## Finding the strain along [010] under uniaxial stress that gives Hf2NbVN4 (C2/m) a chosen maximum atomic spin moment

The question here is which strain along [010] under uniaxial stress brings the maximum atomic spin moment of Hf2NbVN4 (C2/m) to 0.455 μB, with a tolerance of 0.006 μB. The runs were done with PBEsol in the unnamed code. Runs are possible only at the following settings: -1.6, -0.8, 0, +0.8 and +1.6 %.

Starting at 0 %, we get 0.428 μB. The result lies too low. A single run shows no direction, so we add one at +0.8 %, giving 0.459 μB. This meets the target of 0.455 μB within the tolerance, so no further runs are needed. In total the search took two runs.